### Setting the band gap of BiSb3Te6 (single layer) through the biaxial strain in its plane

This workflow searches for the biaxial strain in its plane that brings the band gap of BiSb3Te6 (single layer) to 0.716 eV (tolerance 0.008 eV). Each run is a PBEsol calculation in VASP. Calculations can be carried out only at 0, +0.5, +1 and +1.5 %, so any answer is restricted to these settings.

The first run, at +1 %, gives 0.611 eV. Since the value is too low and one run gives no sense of direction, 0 % is tried next. The result is 0.711 eV. The run at 0 % gives 0.711 eV, which is close enough to 0.716 eV. In total, two runs were needed.